Calculations with r2SCAN in VASP 6.6.1 locate the strain along [001] under uniaxial stress that brings the minimum direct gap of HfWO5 (Pmn2_1) to 1.162 eV, within 0.005 eV. The runs are restricted to -1.5, -1, -0.5 and 0 %.

The search starts at 0 %, with 1.253 eV. The next run uses −1 % and gives 1.190 eV. It lies on the only remaining side, because the first run, at an extreme setting, was too high.

A linear estimate places the target at about −1.44 %. The run at the nearest setting, −1.5 %, yields 1.161 eV. The result matches the target of 1.162 eV within the tolerance, so the search ends after three runs.

The runs described above are listed below in the order performed.

| strain (%) | minimum direct gap (eV) |
|---|---|
| 0 | 1.253 |
| −1 | 1.190 |
| −1.5 | 1.161 |